This entry tracks the search for the pressure that brings the density of AlGa2In3P6 (Pm) to 4.37 g/cm³, within 0.01 g/cm³, using r2SCAN calculations in VASP. We only have calculations at 0, 1.5, 3 and 6 GPa, so those are the settings to choose from.

At 0 GPa, the first result is 4.22 g/cm³.

So far the result is too low. We know that pressure raises the density, so the search moves to 3 GPa. That run gives 4.37 g/cm³.

That is within the tolerance, so the search stops here.